The aim is to find the pressure at which AlAu2 (I4/mmm) attains a density of 14.98 g/cm³ (tolerance 0.06 g/cm³). Calculations with PBEsol in the unnamed plane-wave code are used to answer this. Only the settings 0, 4, 8, 12 and 16 GPa are accessible to the calculations.

Starting at 0 GPa, the value obtained is 14.43 g/cm³.

At this stage the result is too low. It is known that pressure raises the density. The search therefore moves to 4 GPa, where the value is 14.79 g/cm³.

Moving further in the same direction, the next run is made at 8 GPa, with the result 15.11 g/cm³.

Although the target of 14.98 g/cm³ lies between the results for the neighbouring settings 4 GPa and 8 GPa, neither is within the tolerance. The closest result belongs to 8 GPa, namely 15.11 g/cm³. By linear interpolation, the target would be reached at approximately 6.4 GPa.